The question: which of 10 crystals that contain silver has a band gap of 1.26 eV, within 0.06 eV? The band gap is calculated with mBJ in VASP, for one candidate at a time. The geometries come from an earlier relaxation with HSE06.

For each candidate we already have the mean atomic mass:

```json
[
  {"candidate": "LiAl2AgSe4 (I-4)", "mean atomic mass (u)": 60.58},
  {"candidate": "Zn2GaAgS4 (Ama2)", "mean atomic mass (u)": 54.57},
  {"candidate": "Mg2InAgS4 (I-42m)", "mean atomic mass (u)": 49.94},
  {"candidate": "AlAgSe2 (R-3m)", "mean atomic mass (u)": 73.20},
  {"candidate": "NbAg3Te3Se (Ima2)", "mean atomic mass (u)": 109.79},
  {"candidate": "La2GaAg3O6 (C2/m)", "mean atomic mass (u)": 63.93},
  {"candidate": "NbAg3Te3Se (R3m)", "mean atomic mass (u)": 109.79},
  {"candidate": "ScAgO2 (R-3m)", "mean atomic mass (u)": 46.21},
  {"candidate": "GaAgO2 (R-3m)", "mean atomic mass (u)": 52.40},
  {"candidate": "AlAgO2 (R-3m)", "mean atomic mass (u)": 41.71}
]
```

Earlier work on crystals that contain silver helps here. In those crystals, the band gap mostly falls as the mean atomic mass rises. So we pick candidates accordingly.

The first candidate is Zn2GaAgS4. Its band gap comes out at 1.59 eV. The result is above the target. We move to La2GaAg3O6, with a higher mean atomic mass of 63.93 u. Its result is 2.67 eV. La2GaAg3O6 does not follow the rule of thumb. Its result is further from the target. Other things besides the mean atomic mass matter, so we press on. A higher mean atomic mass should bring the value down. So we try NbAg3Te3Se (Ima2), at 109.79 u. The result is 1.28 eV. The search ends here. This crystal is the one.